### Finding the biaxial strain in the (010) plane that gives ZrS2 (P2_1/c) a wanted minimum direct gap

Here we search for the biaxial strain in the (010) plane that gives ZrS2 (P2_1/c) a minimum direct gap of 2.531 eV, within 0.005 eV, using PBE0@PBE in GPAW 26.7.0. The crystal structures were relaxed beforehand with another method, PBEsol. Keep in mind that runs can be done at -1.6, -0.8, 0, +0.8 and +1.6 % and nowhere in between.

At -1.6 %, the first result is 2.518 eV. The first result, taken at an end of the range, was too low. That leaves settings on one side only, so we go on with 0 %, which yields 2.567 eV. From the last two runs, a linear estimate puts the target at about -1.18 %. At -0.8 %, the nearest available setting, the result is 2.530 eV. The result is within the tolerance, so no more runs are needed. The search took three runs.

All runs described so far are collected in the following table in the order of calculation.

| strain (%) | minimum direct gap (eV) |
|---|---|
| -1.6 | 2.518 |
| 0 | 2.567 |
| -0.8 | 2.530 |